The aim is to find the share of Se replaced by Te at which the Grüneisen parameter of Rb2Se (antifluorite) reaches 1.25 within 0.03. Each run uses PET-OMAD-S in UPET. Only the settings 0, 33.3, 66.7 and 100 % are available for calculation.

A first calculation at 100 % gives 1.57. A value that is too high at the end of the range leaves only one direction open. This was the case for the first run. The next run used 33.3 %. The calculation gave 1.25. This is within the tolerance. The search is complete.